# A wanted mean nearest-neighbour distance for LaTeO (Cmce) by adjusting the share of La replaced by Y

At which share of La replaced by Y does the mean nearest-neighbour distance of LaTeO (Cmce) reach 2.5245 Å, within 0.0040 Å? Runs with SevenNet-0 in SevenNet 0.13.0 answer this. Runs are restricted to 0, 25, 50, 75 and 100 %, and the search is confined to these settings.

The first run, at 25 %, gives 2.5636 Å. The value is too high. One run gives no direction, so the next run is at 75 %, giving 2.5333 Å. By a straight line through the last two runs, the target lies at about 90 %. Taking the nearest setting, 100 %, the result is 2.5243 Å. At 100 %, the value of 2.5243 Å meets the target of 2.5245 Å, after three runs in all.